The question here concerns HfTi3NbN5 (Imm2): what share of Ti replaced by Zr brings its lattice parameter b to 4.49 Å, give or take 0.01 Å? Calculations with r2SCAN, carried out in VASP, provide the answer. For this question we are restricted to runs at 0, 33.3, 66.7 and 100 %.

A first calculation at 100 % returns 4.55 Å. The first run already used a setting at one end of the available range, and its value came out too high. Only settings on one side of it are therefore left to try, so the search moves on to 33.3 %, which gives 4.42 Å. A linear estimate from the last two runs places the target at roughly 69 %, so the next run is at the nearest available setting, 66.7 %. It gives 4.49 Å. That is within the tolerance around the target of 4.49 Å, which brings the search to an end.